The goal is a volume per atom of 27.83 Å³ for GaIn3Se3S (P3m1), within 0.10 Å³. We look for the pressure that gives it. The runs use rVV10 in VASP. The catch is that runs exist for 0, 1, 2 and 4 GPa and for nothing in between.

At 0 GPa, the first run gives 28.77 Å³. The value came out too high. What we know is that pressure lowers the volume per atom. So 1 GPa is the sensible next step. It gives 27.88 Å³. That result falls inside the tolerance. The search ends here, with two runs in total.